For TiCo6Si3Ge3 (P3m1), we look for the biaxial strain in the (0001) plane that gives a maximum atomic spin moment of 0.32 μB (within 0.01 μB). Calculations with PBE in the unnamed plane-wave code will tell us. We can only run the calculation at a fixed set of settings. These are -3, -2, -1 and 0 %.

The first run is at 0 %. It gives 0.16 μB.
We started at the extreme setting. The value was too low. So we can only move in one direction, and -1 % comes next. It gives 0.26 μB.
Draw a straight line through the last two runs. It reaches the target at about -1.6 %. The nearest available setting is -2 %. It gives 0.30 μB.
That step helped, but not enough. We take the next one in the same direction, to -3 %. It returns 0.32 μB.
This is within the tolerance, and the search ends. In total we made four runs.